Which biaxial strain in the (0001) plane gives ZnS (P6_3mc) a band gap of 2.780 eV? A result within 0.004 eV counts as a hit. Runs are made with r2SCAN in Quantum ESPRESSO. The crystal structures were relaxed beforehand with PBEsol. Settings in between cannot be run. The allowed settings are -0.75, 0, +0.75 and +1.5 %.

We begin with +1.5 %. This gives 2.643 eV. The first run was made at an extreme setting. Its result was too low. That leaves only the settings on one side. The next choice is 0 %, which gives 2.770 eV. We moved toward the target but did not reach it. We continue to -0.75 %. This gives 2.780 eV. At -0.75 %, the result is 2.780 eV. This lies within the tolerance. The search ends after three runs.